## Dependence of the density of Sn2SeS3 (Cm) on the biaxial strain in the (100) plane

For Sn2SeS3 (Cm), the biaxial strain in the (100) plane is varied until the calculated density equals 4.80 g/cm³ within 0.01 g/cm³. All runs use PBE+D3 in VASP. Calculations are available only at the settings -1.5, -0.75, 0, +0.75 and +1.5 %.

At 0 %, the first calculation yields 4.72 g/cm³. The value so far is too low. Since stretching a crystal usually lowers its density, the next run used −0.75 %, which gave 4.76 g/cm³. The last two results, joined by a straight line, point to about −1.50 %. Since the nearest available setting is −1.5 %, the next run is made there. It gives 4.80 g/cm³. Since this value is within the tolerance of the target value, no further runs are needed.

Each run mentioned above appears in the table below, listed in the order of its calculation.

| strain (%) | density (g/cm³) |
|---|---|
| 0 | 4.72 |
| −0.75 | 4.76 |
| −1.5 | 4.80 |